Among 12 crystals that contain oxygen, the aim is to find a crystal with a refractive index of 1.990, within 0.020. Each candidate is calculated in turn, using LDA in VASP. The geometries entering the workflow had already been relaxed using r2SCAN, not the method of the property calculations. Each candidate's band gap has been calculated before, and the table below summarizes these results.

```
candidate	structure	band gap (eV)
SnO2	P3_221	1.7
LaCuO2	P6_3/mmc	2.4
AlCuO2	R-3m	2.0
Ba2TaAlO6	Fm-3m	3.6
HfSiO4	I4_1/amd	5.3
Sc2GeSnO7	Cm	3.5
SiO2	C222_1	5.5
K2TaNbO6	Fm-3m	1.7
Ba2TaBiO6	C2/m	2.4
LiTaO3	R3c	3.8
Ba2TaAsO6	Fm-3m	2.3
HfSnO4	Pnc2	3.0
```

Since, among crystals that contain oxygen, the refractive index has mostly been lower where the band gap is larger, the workflow takes this into account when choosing the next candidate. The search starts with Ba2TaBiO6, and the calculation gives 2.378. This is too high, so the next candidate should have a larger band gap. The choice is LiTaO3, whose band gap is 3.8 eV, and it gives 2.262. Since the result lies above the target, a crystal with a larger band gap is taken next: HfSiO4, at 5.3 eV, which gives 1.992. With this value the crystal meets the requirement, and no further candidates need to be calculated.